Calculations with PET-MAD-S 1.6 in UPET were run one candidate at a time to find which of 12 crystals of two elements gives a Young's modulus of 147 GPa within 4 GPa. The table below records the mean nearest-neighbour distance of each candidate, as obtained in earlier calculations.

```
candidate	mean nearest-neighbour distance (Å)
AgMo4 (Fmmm)	2.693
NaBr (P6_3/mmc)	2.891
Si3Ge7 (Cm)	2.408
PdPt4 (C2/m)	2.758
InAs (zinc blende)	2.643
NaIn3 (Cu3Au type)	3.287
CrN (WC type)	2.020
ZnO (zinc blende)	1.971
PdTe2 (Pa-3)	2.792
InCu7 (Fm-3m)	2.618
InN (wurtzite)	2.159
LaH2 (fluorite)	2.457
```

For crystals of two elements, earlier results indicated that the Young's modulus was mostly lower where the mean nearest-neighbour distance was larger. The search made use of this.

The first candidate was InAs, with a Young's modulus of 62 GPa. Too low. The next candidate, LaH2, had a smaller mean nearest-neighbour distance (2.457 Å) and gave 87 GPa. Drawing a straight line through the last two points gave a mean nearest-neighbour distance of about 2.011 Å. CrN, with 2.020 Å, was nearest among those left and yielded 397 GPa. A straight-line estimate through the two latest results pointed to a mean nearest-neighbour distance near 2.372 Å. Among the candidates left, Si3Ge7 (2.408 Å) was closest. Its result was 108 GPa. With the result too low, the search moved to a smaller mean nearest-neighbour distance: InN (2.159 Å), which gave 145 GPa. The result met the target of 147 GPa within the tolerance, so this was the crystal being sought.